Adjusting the strain along [001] under uniaxial stress to reach a target mean nearest-neighbour distance in Sc2GeTe2Se2 (Imm2)

For Sc2GeTe2Se2 (Imm2), the aim was to find the strain along [001] under uniaxial stress at which the mean nearest-neighbour distance reaches 2.7021 Å, to within 0.0040 Å. The calculations were made with PBE in SIESTA. Only the settings -3.6, -2.4, -1.2 and 0 % can be run, and no values in between.

The first run, at 0 %, gave 2.7385 Å. It is known that stretching a crystal usually moves its atoms apart. As the value was too high, the next run used −1.2 %, and the result was 2.7293 Å. The last step went the right way but not far enough, so I went further, to −2.4 %. It gave 2.7106 Å. This was a step in the right direction but not a sufficient one, so I went on to −3.6 %. It gave 2.6914 Å. No setting meets the requirement. The target of 2.7021 Å lies between the results for −3.6 % and −2.4 %, which are neighbouring settings, but neither result is within the tolerance. The closer of the two is −2.4 %, with 2.7106 Å. A straight line between the two results reaches 2.7021 Å at about −2.9 %.